# Searching crystals that contain zinc for a target band gap

The aim is to find, among 10 crystals that contain zinc, a crystal whose band gap is 0.952 eV within 0.200 eV. We use vdW-DF-cx in VASP 6.6.1 and calculate one candidate at a time. All calculations start from structures relaxed with r2SCAN. The known mean atomic mass of each candidate is given in the following table.

| candidate | structure | mean atomic mass (u) |
|---|---|---|
| Mg3ZnF8 | Immm | 24 |
| MgZn3F8 | Immm | 31 |
| ZnF2 | P4_2/mnm | 34 |
| Zn2TeSe | I-42d | 84 |
| ZnGeN2 | Ima2 | 42 |
| Zn2AlAgTe4 | I-42m | 97 |
| Zn2GaIn3O8 | R-3m | 48 |
| MgZnS2 | I-42d | 38 |
| MgZnF4 | I4_1md | 28 |
| Zn4HgTe5 | I-4 | 110 |

Among crystals that contain zinc, a higher mean atomic mass has in earlier results mostly gone with a smaller band gap, and we use this to pick the next candidate.

We start with ZnF2, which gives 3.528 eV. Too high, so we pick a higher mean atomic mass. For Zn2TeSe, with 84 u, we get 1.094 eV. This crystal is the one we were looking for.